I look among 9 crystals of space group I4_1md for one with a maximum zone-centre phonon frequency without LO shift of 350 cm⁻¹ within 9 cm⁻¹, calculating each candidate in turn with PET-OMAD-S in UPET. I list below the mean nearest-neighbour distance of each candidate, as known from earlier calculations.

```
candidate   mean nearest-neighbour distance (Å)
PtH4                                     1.6197
LaIrP                                    2.5870
LaAlSi                                   2.6984
LaAlGe                                   2.7309
BaPdTe                                   2.9572
CaPdTe                                   2.7978
NbP                                      2.5187
MgAl2Se2S2                               2.4600
SrPdTe                                   2.8778
```

For crystals of space group I4_1md, a larger mean nearest-neighbour distance has mostly gone with a lower maximum zone-centre phonon frequency without LO shift in earlier results, and this guided my choice.

I start with SrPdTe, whose maximum zone-centre phonon frequency without LO shift comes out at 194 cm⁻¹.

That is too low, so I take a crystal with a smaller mean nearest-neighbour distance next: CaPdTe, with 2.7978 Å. It gives 221 cm⁻¹.

The result is too low. I move to a smaller mean nearest-neighbour distance and try LaAlGe (2.7309 Å), which gives 344 cm⁻¹.

With this result, the search is complete. This is the crystal I was after.